The search covers 11 crystals of space group P3m1. The target is a Young's modulus of 437.45 GPa with a tolerance of 10.00 GPa, and each candidate is calculated singly with MACE-MPA-0 in MACE. The volume per atom of every candidate is known from earlier calculations. The following table collects these values.

| candidate | volume per atom (Å³) |
|---|---|
| Ge7Pb | 25.5 |
| TiCr3Mo4N8 | 9.4 |
| Mg3HgTe2SeS | 30.5 |
| Sc2AlGaP4 | 23.6 |
| AlIn5As2P4 | 26.5 |
| MgCuSeS | 22.4 |
| Zn8TeSe3S4 | 22.6 |
| ZrWC2 | 14.0 |
| TiNb4VN6 | 10.4 |
| NbMo7N8 | 10.1 |
| Co10NiCu | 11.0 |

In crystals of space group P3m1, the Young's modulus and the volume per atom have mostly varied in opposite directions in earlier results. The search relies on this tendency when choosing candidates.

ZrWC2 is calculated first. The result is 72.46 GPa. Too low a value calls for a smaller volume per atom. The candidate TiCr3Mo4N8, with 9.4 Å³, is calculated next and gives 433.93 GPa. This crystal is therefore the one sought, and the search ends.